To find the biaxial strain in the (001) plane at which Ba2LaNbO6 (C2/m) has a strain normal to the plane of -2.07 % (within 0.20 %), I ran PBEsol calculations in VASP. Calculations can only be done at -2, -1, +1 and +2 %.

A first calculation at +1 % returns -1.01 %. So far the value is too high. The next setting follows from the fact that a crystal that is stretched in a plane usually gets thinner across it, which points to +2 %. Its result is -1.98 %. The value is acceptably close to -2.07 %, so no further runs are needed.